Among 10 films with (0001) faces, a crystal with a surface energy of 1.01 J/m², within 0.05 J/m², was sought by calculating the surface energy of one candidate after another with PET-OMAD-S in UPET 0.3.1. The candidates and their mean nearest-neighbour distance, as known from earlier calculations, are set out below.

```
candidate       crystal structure    film  mean nearest-neighbour distance (Å)
Zr3C2(0001)                  R-3c   5.4 Å                                 2.02
Ga3Pt2(0001)                P-3m1   5.3 Å                                 2.59
BaMo3Se3(0001)             P6_3/m  11.2 Å                                 2.68
Hf3Sb(0001)              P6_3/mmc  10.3 Å                                 3.02
Mg(0001)                     R-3m  20.8 Å                                 3.16
Cu(0001)                 P6_3/mmc  18.7 Å                                 2.51
YOF(0001)                    R-3m  12.5 Å                                 2.29
BaSn3(0001)              P6_3/mmc  10.8 Å                                 3.17
Ti3Ga(0001)              P6_3/mmc  20.7 Å                                 2.75
LiAg2(0001)                 P-3m1   6.8 Å                                 2.69
```

For films with (0001) faces, earlier calculations indicate that the surface energy is mostly lower where the mean nearest-neighbour distance is larger. The search made use of this.

1. Starting with BaMo3Se3(0001), the calculation gives a surface energy of 0.92 J/m².
2. Since the value falls short of the target, the next candidate is Cu(0001), whose mean nearest-neighbour distance is smaller at 2.51 Å. Its result is 1.63 J/m².
3. Since the value exceeds the target, the next candidate is Ga3Pt2(0001), whose mean nearest-neighbour distance is larger at 2.59 Å. Its result is 1.02 J/m².

Its result meets the target of 1.01 J/m² within the tolerance, which identifies it as the crystal sought.